For Ta2Ni3 (P4/nmm), the thickness of a film with (100) faces is sought at which the density of states near the Fermi level comes to 0.589 states/eV per atom, with a tolerance of 0.001 states/eV per atom. Each run is an HSEsol calculation in the unnamed plane-wave code. Before these calculations, all structures were relaxed with r2SCAN. Calculations are available only at 4.7, 6.3, 7.8 and 9.4 Å.

The search starts at 9.4 Å, where the result is 0.541 states/eV per atom.

A value that is too low at the extreme setting of the range leaves only one direction open. The search continued with 7.8 Å and obtained 0.589 states/eV per atom. This meets the target 0.589 states/eV per atom within the tolerance, and no further run is needed.